At which strain along [0001] under uniaxial stress does the density of MoSe2 (R3m) reach 6.808 g/cm³, within 0.010 g/cm³? This section answers the question with r2SCAN+D3(BJ) calculations in VASP. Calculations are available only at -2, -1, 0, +1 and +2 %.

At 0 %, the starting point, the value is 6.871 g/cm³. It is known that stretching a crystal usually lowers its density. Given a result that is too high, the search continued with +2 %, which gave 6.752 g/cm³.

A straight line through the previous two results crosses the target at about +1.1 %. Taking the nearest available setting, +1 %, yields 6.812 g/cm³. This satisfies the tolerance around the target 6.808 g/cm³, and the search concludes after three runs.